Runs with PBE in SIESTA were used to locate the thickness of a hydrogen-capped film with (110) faces at which the band gap of SiC (zinc blende) equals 1.72 eV to within 0.04 eV. Calculations can only be done at 6.2, 9.3, 12.3 and 15.4 Å.

Starting at 12.3 Å, the result is 1.83 eV.

The value is above the target. With a single point the direction is unknown, so I tried 15.4 Å next, which gives 1.69 eV. That is within the tolerance, so the search stops here.